**Searching crystals of three elements for a target minimum direct gap**

The aim is to find, among 9 crystals of three elements, a crystal whose minimum direct gap comes to 2.80 eV within 0.20 eV. The minimum direct gap of one candidate at a time is calculated with PBEsol0 in VASP.

The table below shows the mean nearest-neighbour distance of every candidate, as known from earlier calculations.

\begin{tabular}{lr}
\hline
candidate & mean nearest-neighbour distance (Å) \\
\hline
Mg2CdO3 (I4/mmm) & 2.09 \\
Sc6AsN5 (P31m) & 2.12 \\
In6AsN5 (P31m) & 2.17 \\
Ga3InAs4 (P-43m) & 2.46 \\
Mg2ZnO3 (I4/mmm) & 2.09 \\
Al6AsN5 (P31m) & 1.93 \\
MgSiAs2 (I-42d) & 2.40 \\
Ga3InSb4 (P-43m) & 2.66 \\
Ga3InP4 (P-43m) & 2.38 \\
\hline
\end{tabular}

Since earlier results for crystals of three elements show that those with a larger mean nearest-neighbour distance mostly have a smaller minimum direct gap, the mean nearest-neighbour distance served as a guide in choosing the next candidate.

For MgSiAs2, the first crystal tried, the result is 2.33 eV.

The result is too low. A crystal with a smaller mean nearest-neighbour distance is chosen next, namely Ga3InP4, with 2.38 Å, and the calculation gives 2.71 eV.

With this the search ended, since this crystal meets the target of 2.80 eV, after two runs in total.